Here it is shown how one of 11 crystals of space group P3m1 can be found with a minimum direct gap within 0.080 eV of 2.020 eV. Each calculation is made with G0W0@PBE in ABINIT and covers a single candidate. A different method, r2SCAN, had been used to relax the crystal structures before these calculations were made.

The mean atomic mass of each candidate is already known and is listed in the following table.

| candidate | mean atomic mass (u) |
|---|---|
| InAgAsCl | 83.3 |
| GaInN2 | 53.1 |
| AlBAsN | 31.7 |
| Al3AsP2 | 36.3 |
| CaZn2O3 | 36.5 |
| ScInN2 | 46.9 |
| MgZn2O3 | 33.8 |
| YAlBN3 | 28.1 |
| Si3Ge2Sn | 58.0 |
| MgPbTeSe | 109.5 |
| AlGa2As3 | 65.2 |

In earlier results for crystals of space group P3m1, crystals with a higher mean atomic mass mostly showed a smaller minimum direct gap. Candidates are therefore picked with this trend in mind. The search is started with AlGa2As3. Its minimum direct gap comes out as 1.272 eV. A lower mean atomic mass should bring the value up, so ScInN2 is chosen, with 46.9 u. Its result is 2.037 eV. The crystal that was sought has thus been found.